NaI (rock salt): reaching a set pressure by adjusting isotropic strain

For NaI (rock salt), I want to know at which isotropic strain the pressure equals -1.09 GPa to within 0.07 GPa. I run the unnamed code with PBEsol at a series of settings to find out. For this question I am limited to the settings -3, -2.5, -2, -1.5, -1, -0.5, +0.5, +1, +1.5, +2 and +2.5 %, and I cannot place runs between them.

My first calculation was at -1.5 %. The result is 0.87 GPa. The value so far was too high. Since compressing the lattice raises the pressure, I moved to +1 %, on the side this points to, and obtained -0.47 GPa.

A straight line through the last two runs reaches the target at about +2.16 %. The nearest available setting is +2 %, which gives -0.87 GPa. Fitting a line to the last two runs puts the target at about +2.55 %, so I went to +2.5 % as the nearest setting. It gives -1.05 GPa. With that, the target of -1.09 GPa is met within the tolerance, after four runs in total.